# Tuning the Fermi velocity of TiMoN2 (P-6m2) by biaxial strain in the (10-10) plane

For TiMoN2 (P-6m2), the biaxial strain in the (10-10) plane giving a Fermi velocity of 2.12 ×10⁵ m/s, within 0.01 ×10⁵ m/s, is located through optB88-vdW calculations in VASP. Before the calculations, each structure was relaxed with PBEsol. The answer must come from runs at -3, -2, -1 and 0 %, since these are the only settings that can be computed.

Starting at 0 % gives 2.07 ×10⁵ m/s. The opening run at the end of the available range fell short of the target. With one side excluded, -2 % is tried next. It gives 2.22 ×10⁵ m/s. The last two runs, joined by a straight line, meet the target at roughly -0.7 %. The next run is at -1 %: 2.11 ×10⁵ m/s. The target is met within the tolerance, which ends the search.

Below, the runs appear in the order in which they were made, with their results.

\begin{tabular}{lr}
\hline
strain (\%) & mean Fermi velocity (×10⁵ m/s) \\
\hline
0 & 2.07 \\
-2 & 2.22 \\
-1 & 2.11 \\
\hline
\end{tabular}